Which of 16 crystals of two elements has a bulk modulus of 240.3 GPa, to within 10.0 GPa, is determined by calculating one candidate after another with LDA in the unnamed code.

Values of mean nearest-neighbour distance from earlier calculations are given below for all candidates.

| candidate | structure | mean nearest-neighbour distance (Å) |
|---|---|---|
| PbS | rock salt | 2.9222 |
| WN | WC type | 2.1695 |
| Mg3Al4 | C2/m | 2.9038 |
| AuPt | CsCl type | 2.7303 |
| Si3Sn | P-4m2 | 2.4163 |
| RuSi | P2_13 | 2.3647 |
| MoPb2 | P6_222 | 2.9288 |
| TlAg | P4/mmm | 3.0125 |
| HgTe | zinc blende | 2.7866 |
| ThPt3 | Cu3Au type | 2.9371 |
| IrO2 | Pa-3 | 1.9751 |
| OsO3 | ReO3 type | 1.8515 |
| SiGe | zinc blende | 2.3804 |
| GeTe | rock salt | 2.9320 |
| BaGe | Cmcm | 2.9672 |
| CrN | rock salt | 1.9951 |

In earlier results for crystals of two elements, the mean nearest-neighbour distance and the bulk modulus mostly change in opposite directions. This relation, limited to crystals of two elements, served as a guide in the search.

For PbS, the first candidate, the bulk modulus is calculated to be 64.7 GPa. As the value falls short of the target, a candidate with a smaller mean nearest-neighbour distance is chosen, namely RuSi (2.3647 Å), which yields 237.5 GPa. This is within the tolerance of the target, 240.3 GPa, and this crystal is therefore identified as the one sought. The search ended after two runs.